The question is which pressure gives BiSbTe3 (P2/m) a density of 7.167 g/cm³, to within 0.020 g/cm³. I answered it with r2SCAN+D3(BJ) calculations in the unnamed plane-wave code. Runs are only available at 0, 0.5, 1 and 1.5 GPa.

A first run at 0 GPa gives 6.987 g/cm³. Pressure raises the density. With the current value too low, that points to 0.5 GPa, and the run there gives 7.104 g/cm³. A linear estimate from the last two runs points to about 0.77 GPa, so I ran the nearest setting, 1 GPa: 7.207 g/cm³. There is no setting that hits 7.167 g/cm³. It falls between the results of the adjacent settings 0.5 GPa and 1 GPa, both outside the tolerance. Closest: 1 GPa, with 7.207 g/cm³. By linear interpolation the target corresponds to about 0.81 GPa.